### Matching a required formation energy within crystals of space group Pmmm

This entry searches 9 crystals of space group Pmmm for a formation energy of -1.1342 eV/atom within 0.0700 eV/atom, calculating one candidate at a time by PBEsol in the unnamed code.

For each candidate, the table gives its mean nearest-neighbour distance from earlier calculations.

| candidate | mean nearest-neighbour distance (Å) |
|---|---|
| MnFe3Ni5Pt3 | 2.5058 |
| ZnCd3O4 | 2.2454 |
| Sc3InN4 | 2.2349 |
| NiAgPd4Sn2 | 2.7617 |
| InFe3Co2Ir2 | 2.5223 |
| Ti2SiGe | 2.6147 |
| Mg3ZnO4 | 2.1054 |
| Ti4CN3 | 2.1042 |
| Co2Cu2AgAuSn2 | 2.6405 |

Among crystals of space group Pmmm, a larger mean nearest-neighbour distance has mostly gone with a higher formation energy in earlier results. I let this guide which candidate to try.

Beginning with NiAgPd4Sn2, I get -0.3622 eV/atom. Too high. I therefore pick InFe3Co2Ir2, whose mean nearest-neighbour distance is smaller at 2.5223 Å, and obtain 0.0893 eV/atom. This goes against the rule: InFe3Co2Ir2 lies further from the target than before. So mean nearest-neighbour distance alone does not settle the matter, and I continue. Since the result lies above the target, I choose a candidate with a smaller mean nearest-neighbour distance. It is Sc3InN4 (2.2349 Å), and the result is -1.4718 eV/atom. On a straight line through the last two results the target lies at a mean nearest-neighbour distance of about 2.2971 Å, so I go to ZnCd3O4, which comes nearest among the rest at 2.2454 Å. It yields -1.0967 eV/atom. The search is complete after four runs, since this is the crystal sought.